The task was to find the strain along [0001] under uniaxial stress that brought the mean nearest-neighbour distance of GaAlAs2 (R3m) to 2.449 Å, within 0.002 Å. Calculations were done with GFN1-xTB in tblite. The available runs covered -3, -1.5, 0, +1.5 and +3 % and no other settings.

Starting at -1.5 %, we obtained 2.427 Å.

0 % came next and gave 2.438 Å. It was chosen because the value had been too low and stretching a crystal usually moves its atoms apart.

A linear estimate from the last two runs put the target near +1.5 %, so we ran at +1.5 %, the closest setting available. It gave 2.448 Å.

It was within the tolerance, so the search stopped there.